For VPtSe3S (P3m1), I look for the biaxial strain in the (0001) plane that brings the maximum atomic spin moment to 1.328 μB, with a tolerance of 0.006 μB. Each run is a PBE+D3(BJ) calculation in VASP. The settings at which I am able to carry out runs are -1.6, -0.8, 0, +0.8 and +1.6 %.

I start with a run at 0 % and obtain 1.316 μB. Since the result lies below the target and one run says nothing about the direction, I add a run at +1.6 %, which gives 1.374 μB. With the target caught between 0 % and +1.6 %, the next run is at +0.8 %, which gives 1.346 μB. I have to stop here without a setting that works. The target, 1.328 μB, falls between the results for 0 % and +0.8 %, and these are adjacent settings. The nearer result belongs to 0 % (1.316 μB). Linear interpolation gives about +0.32 % for the target.